Screening of crystals of three elements with respect to effective electron mass

For a set of 12 crystals of three elements, a candidate with an effective electron mass of 0.84 mₑ, within 0.04 mₑ, was sought. The calculations were performed with CP2K 2026.2 and PBE, one candidate at a time. The atomic positions and cell parameters had been optimized with PBEsol before these calculations were performed.

For each candidate, the minimum direct gap obtained in earlier calculations is summarized in the table below.

```
candidate	structure	minimum direct gap (eV)
Zn6Te5Se	P3m1	0.73
MgSc2O4	I4/mmm	3.22
Al2InAs3	Cm	1.10
In3AsP2	Cc	0.31
YGa5N6	Cm	1.82
La2Hf2O7	Fd-3m	4.60
Si2Ge3Sn	C222	0.46
YTaO4	P2_1	3.35
MgCO3	R-3c	5.61
KTa3O8	Pmmn	3.30
SiGeO4	Pc	4.33
MgZn3S4	Pm	2.37
```

Earlier results for crystals of three elements show that those with a larger minimum direct gap mostly have a larger effective electron mass. This trend was used to guide the choice of candidates.

A value of 1.42 mₑ was obtained for the first candidate, YTaO4. The value being above the target, the next candidate was Al2InAs3, which has a smaller minimum direct gap (1.10 eV). It gave 0.08 mₑ. According to a linear estimate, the target corresponded to a minimum direct gap of about 2.38 eV. The next candidate was MgZn3S4 (2.37 eV), which gave 0.19 mₑ. Since the value fell short of the target, KTa3O8, with a larger minimum direct gap of 3.30 eV, was calculated next, yielding 1.07 mₑ. A straight line through the last two results put the target at a minimum direct gap of about 3.06 eV. Of the candidates left, MgSc2O4 came nearest, at 3.22 eV, and gave 0.83 mₑ. This crystal matches the target of 0.84 mₑ within the tolerance and was accordingly taken as the result of the search.